### Determination of the pressure that gave SiBr4 (P2_1/c) the wanted lattice parameter b

The objective was a lattice parameter b of 6.4881 Å (tolerance 0.0100 Å) for SiBr4 (P2_1/c), adjusted through the pressure. Runs were done in VASP 6.6.1 with r2SCAN+D3(BJ). The calculations could be set up at 0, 0.5, 1 and 1.5 GPa and at no other settings.

A first calculation at 0 GPa returned 6.6815 Å.
The last result was too high. The next setting, 0.5 GPa, was chosen on the side indicated by the fact that pressure usually shortens the lattice parameters. It gave 6.5688 Å.
A straight line through the last two runs reached the target at about 0.86 GPa. The nearest available setting was 1 GPa, which gave 6.4895 Å.
This was within the tolerance, and the search ended after three runs.